## Search among cadmium-doped crystals that contain carbon for a target change in volume per atom

Task: find which of 11 cadmium-doped crystals that contain carbon had a change in volume per atom of 0.86 %, within 0.09 %. The change in volume per atom was calculated with r2SCAN in VASP, one candidate at a time.

Earlier calculations had given the distance to the site's neighbours for every candidate. These values are listed below.

| candidate | crystal structure | defect | mean distance to neighbours (Å) |
|---|---|---|---|
| Al4C3 | R-3m | Cd-doped, cell of 28 atoms | 2.3127 |
| NbAlWC | P6_3mc | Cd-doped, cell of 32 atoms | 2.9786 |
| NaCNO | R3m | Cd-doped, cell of 32 atoms | 2.6063 |
| SiC | P6_3mc | Cd-doped, cell of 32 atoms | 2.1664 |
| TiNbAlC | P-6m2 | Cd-doped, cell of 32 atoms | 3.0034 |
| MgCO3 | R-3c | Cd-doped, cell of 40 atoms | 2.2653 |
| Hf5Al2C3 | R-3m | Cd-doped, cell of 30 atoms | 3.1658 |
| Cr2AlC | P6_3/mmc | Cd-doped, cell of 32 atoms | 2.7834 |
| SrCO3 | R-3c | Cd-doped, cell of 40 atoms | 2.3510 |
| CuCSN | P6_3mc | Cd-doped, cell of 32 atoms | 2.2533 |
| CoCO3 | R-3c | Cd-doped, cell of 40 atoms | 2.2625 |

Guide for the choice: in earlier results for cadmium-doped crystals that contain carbon, those with a larger distance to the site's neighbours mostly had a smaller change in volume per atom. First candidate: Cd-doped CuCSN. Its change in volume per atom came out as 5.48 %. Result too high. Moved to a larger distance to the site's neighbours with Cd-doped TiNbAlC (3.0034 Å): 1.14 %. To bring the value down toward the target, a larger distance to the site's neighbours was tried: Cd-doped Hf5Al2C3, at 3.1658 Å, which gave 0.89 %. The value fell within the tolerance, so the search ended with this crystal.